# Finding the thickness of a film with (0001) faces that gives Cu (P6_3/mmc) a chosen work function

Question: at which thickness of a film with (0001) faces does the work function of Cu (P6_3/mmc) reach 4.698 eV, within 0.005 eV? Calculations with RPBE in PySCF answer it. All calculations use structures relaxed earlier with PBEsol. Only the settings 4.1, 6.2, 10.3 and 14.5 Å are available for runs.

The first run, at 14.5 Å, gives 4.743 eV.

The value from the first run, taken at an end of the range, is too high. This leaves the settings on one side only, and 6.2 Å comes next, giving 4.699 eV. The result is close enough to 4.698 eV, and the search is complete after two runs.